**Finding the biaxial strain in the (0001) plane that gives Ga7InSe7S (P3m1) a chosen minimum direct gap**

For Ga7InSe7S (P3m1), the task is to find the biaxial strain in the (0001) plane at which the minimum direct gap equals 0.45 eV to within 0.03 eV. The runs below are LDA calculations done in GPAW 26.7.0. The crystal structures were relaxed beforehand with r2SCAN+D3(BJ), a different method from the one used for these calculations. You may choose only among 0, +1, +2 and +3 %, since no other settings can be run.

As a starting point, we take 0 %. The result is 0.68 eV.
The first run used a setting at one end of the range, and its value came out too high. Only settings on one side remain, so the next run uses +1 %. It gives 0.47 eV.
With this result close enough to 0.45 eV, the search ends after two runs.